The band gap of crystals of space group C2/m: locating a chosen value

One at a time, 11 crystals of space group C2/m are calculated with GLLB-SC in GPAW until one shows a band gap of 6.7 eV, within 0.2 eV. The structures used here had been relaxed beforehand with PBEsol.

Already known for each candidate is the mean atomic mass, given in the following table.

| candidate | mean atomic mass (u) |
|---|---|
| SnPb4Te2S3 | 129.89 |
| CaV2O6 | 26.44 |
| Si5Ge | 35.51 |
| TaAlO4 | 45.32 |
| Sc3AlN4 | 27.23 |
| Pb6Te2SeS3 | 139.46 |
| V2ZnO6 | 29.25 |
| SiGe3O8 | 31.16 |
| YAl3N4 | 28.23 |
| Si2Ge | 42.93 |
| Al4GeO8 | 23.73 |

Earlier results for crystals of space group C2/m show that those with a higher mean atomic mass mostly have a smaller band gap, which guides the choice among these candidates.

Calculated first, Pb6Te2SeS3 gives 1.0 eV.

That is too low, so a crystal with a lower mean atomic mass comes next: SiGe3O8, whose mean atomic mass is 31.16 u. It gives 4.4 eV.

Since the result is too low, the next candidate has a lower mean atomic mass. This is Al4GeO8, at 23.73 u, and it gives 6.8 eV.

The crystal thus meets the target within the tolerance, and the search ended.